Target: an in-plane stress of 5.9 GPa (tolerance 0.6 GPa) for SrBiAsO6 (P312), to be reached by adjusting the biaxial strain in the (0001) plane. Method PET-OMAD-S, code UPET. Only the settings -2.4, -1.2, +1.2 and +2.4 % are available for runs.

The search begins at -2.4 %, which gives -6.6 GPa. The search moves to +1.2 %, because the value is too low and more stretching needs more tensile stress. At +1.2 % the result is 2.9 GPa. From the last two runs, a linear estimate gives roughly +2.3 %. The closest setting that can be used is +2.4 %. It yields 5.8 GPa. That meets the target of 5.9 GPa. Search complete.

All runs described above are listed below in the order in which they were made.

| strain (%) | in-plane stress (GPa) |
|---|---|
| -2.4 | -6.6 |
| 1.2 | 2.9 |
| 2.4 | 5.8 |